Determination of the pressure that sets the lattice parameter a of TaMo3N4 (R-3m)

Calculations with r2SCAN in VASP determine which pressure brings the lattice parameter a of TaMo3N4 (R-3m) to 3.0721 Å, within 0.0010 Å. The available settings are restricted to 0, 3, 6 and 12 GPa.

At 0 GPa, the first calculation yields 3.0791 Å.

The current value is too high. Since pressure usually shortens the lattice parameters, the next run moves to 6 GPa, which gives 3.0641 Å.

By a linear estimate through the last two points, the target lies at about 2.8 GPa. The next run uses 3 GPa and yields 3.0716 Å.

That lies within the tolerance, so no further run is needed. Total: three runs.